Among 11 crystals that contain yttrium, a crystal with a mean nearest-neighbour distance of 3.0620 Å is sought, with a tolerance of 0.0400 Å. Each candidate is calculated in turn, using PET-OMat-S in UPET. The mean atomic mass of each candidate is already known and listed below.

| candidate | structure | mean atomic mass (u) |
|---|---|---|
| NaYNi4Si2 | P-6m2 | 50.35 |
| YGa5N6 | C2/m | 43.46 |
| Y2Sc2AlN5 | Cm | 36.47 |
| YGa3 | Cu3Au type | 74.52 |
| YSc2InN4 | Cm | 43.71 |
| YSc4B2N7 | Cm | 27.74 |
| Y3GaN4 | P-43m | 49.06 |
| CaYAl8 | Cmmm | 34.48 |
| CsYCd8 | C2/m | 112.11 |
| GdYAs2 | R-3m | 99.00 |
| YH3 | ReO3 type | 22.98 |

For crystals that contain yttrium, earlier results link mean atomic mass and mean nearest-neighbour distance. Those with a higher mean atomic mass mostly have a larger mean nearest-neighbour distance. This relation guides the choice. Beginning with YGa5N6, the calculated mean nearest-neighbour distance is 2.0769 Å. Being below the target, this calls for a candidate with a higher mean atomic mass. CsYCd8, at 112.11 u, gives 3.0446 Å. The target was 3.0620 Å, and this result lies within the tolerance. This crystal is therefore the one that was sought.